## Adjusting pressure to reach a chosen Grüneisen parameter in AlAs (zinc blende)

The task was to determine at which pressure AlAs (zinc blende) has a Grüneisen parameter of 0.521 to within 0.005. I answered it with PBEsol runs in VASP. I can only run calculations at the following settings: 0, 0.5, 1, 1.5 and 2 GPa.

The first run, at 0.5 GPa, gave 0.494. The value is below the target. To find the direction, I tried 1 GPa, which gave 0.471. A straight line through the last two runs reaches the target at about -0.09 GPa. The nearest available setting is 0 GPa, which gave 0.518. The result lies within the tolerance of the target, so no further runs are needed.

I summarize the runs in the table that follows, keeping the order in which they were run.

| pressure (GPa) | Grüneisen parameter at 300 K |
|---|---|
| 0.5 | 0.494 |
| 1 | 0.471 |
| 0 | 0.518 |